We seek, among 11 crystals that contain selenium, one whose minimum optical phonon frequency is 26.5 cm⁻¹ within 1.0 cm⁻¹, calculating the minimum optical phonon frequency of one candidate at a time with r2SCAN in the unnamed code. The mean atomic mass of each candidate is already known:

| candidate | mean atomic mass (u) |
|---|---|
| TlAgSe2 (I-42d) | 118 |
| MgPb2SeS2 (P-3m1) | 97 |
| BeCd2Se3 (Cc) | 78 |
| LaScSe3 (Pnma) | 84 |
| Mg2SeS (I-42d) | 40 |
| AlWSe4 (C2/m) | 88 |
| HfSnSe4 (Imma) | 102 |
| BeCd3Se2S2 (Cmm2) | 71 |
| InAgGeSe4 (I-4) | 87 |
| Hg5Te2Se2S (R3m) | 145 |
| Zn2BeSe2S (P3m1) | 55 |

Trend for crystals that contain selenium from earlier results: higher mean atomic mass, mostly lower minimum optical phonon frequency. The candidates are chosen accordingly.

Starting with InAgGeSe4, the minimum optical phonon frequency comes out as 45.8 cm⁻¹.

Since the last result is too high, the next candidate has a higher mean atomic mass: TlAgSe2, at 118 u, giving 23.9 cm⁻¹.

The linear estimate for the mean atomic mass is about 114 u, and of the remaining candidates HfSnSe4 comes nearest, with 102 u. It gives 26.3 cm⁻¹.

This crystal is the one sought, and the search ends.